The task is to find a crystal among 12 point defects in crystals that contain antimony whose defect formation energy is 1.6 eV. A deviation of 0.1 eV is allowed. We calculate one candidate after another with SevenNet-l3i5+D3(BJ) in SevenNet.

Previous calculations provide the maximum shift of a host atom for all candidates. They are listed in the following table.

| candidate | crystal structure | defect | max. shift of a host atom (Å) |
|---|---|---|---|
| Al4GaSb2As3 | R3m | Sb-on-Al antisite (site 1 of 4), cell of 30 atoms | 0.2 |
| Ga3SbAs2 | Imm2 | Sb-on-As antisite, cell of 30 atoms | 0.1 |
| Sb2Te2Se | Cm | Te-on-Se antisite (6-fold site), cell of 30 atoms | 0.1 |
| Bi3Sb3Te4Se2 | P3m1 | Sb interstitial, cell of 37 atoms | 2.7 |
| AlInSbAs | R3m | In vacancy, cell of 27 atoms | 0.4 |
| SbSeI | Pnma | Se-on-I antisite, cell of 36 atoms | 0.3 |
| BiSbS3 | C2 | Sb-on-Bi antisite, cell of 30 atoms | 0.1 |
| GaIn5Sb2P4 | C222 | In-on-P antisite, cell of 24 atoms | 0.2 |
| Ga4In2SbAs5 | P3m1 | As vacancy (site 1 of 5), cell of 35 atoms | 1.2 |
| Al2SbAs | R3m | Li interstitial, cell of 29 atoms | 0.1 |
| Al3SbAs2 | P3m1 | As vacancy (site 4 of 4), cell of 35 atoms | 1.4 |
| BiSbTe2Se | Cm | Sb vacancy (next to 4 Se and 2 Te), cell of 29 atoms | 0.4 |

For point defects in crystals that contain antimony, earlier results link two properties. A larger maximum shift of a host atom mostly comes with a higher defect formation energy. We pick candidates with this in mind.

First comes the Sb-on-Bi antisite in BiSbS3. The calculated defect formation energy is 0.2 eV.

The last result is too low. We therefore try the As vacancy in Ga4In2SbAs5, whose maximum shift of a host atom of 1.2 Å is larger. This gives 2.7 eV.

The result is above the target. The next candidate should have a smaller maximum shift of a host atom. We take the Se-on-I antisite in SbSeI, whose maximum shift of a host atom is 0.3 Å. It gives 1.0 eV.

We are below the target. Next is the In vacancy in AlInSbAs, with a larger maximum shift of a host atom of 0.4 Å. Its result is 1.6 eV.

The result is close enough to the target. This crystal is the answer.